### Search over pressure for a target change in volume per atom in PtRu (WC type)

Goal: find the pressure at which PtRu (WC type) has a change in volume per atom of -1.3 % within 0.1 %, using r2SCAN calculations in GPAW 26.7.0. At settings other than 2, 4, 6 and 8 GPa, no runs can be done.

A first calculation at 6 GPa returns -1.9 %. With the value below target and no direction yet known, a run at 8 GPa follows and yields -2.5 %. Following a straight line through the last two runs leads to about 4.0 GPa. At 4 GPa, nearest to that, the result is -1.3 %. This falls within the tolerance, so the search for -1.3 % ends with three runs.